This part asks at which share of Se replaced by S the band gap of Sb2Se3 (Pnma) comes to 1.01 eV, with a tolerance of 0.02 eV. To answer this, calculations were run with r2SCAN in VASP 6.6.1. The crystal structures used here had been relaxed beforehand with a different method, PBE+D3(BJ). It should be kept in mind that runs are possible only at 0, 16.7, 50, 75 and 100 %.

At 0 %, the first calculation gives 0.97 eV.

Since the first result was too low and it came from the setting at the very end of the range, the search had to move in the only direction left. This led to 50 %, which gave 1.08 eV.

Following a straight line through the last two points, the target should be reached at about 18 %. At 16.7 %, the closest setting available, the result is 1.01 eV.

This result is close enough to the target of 1.01 eV, and the search stops after three runs.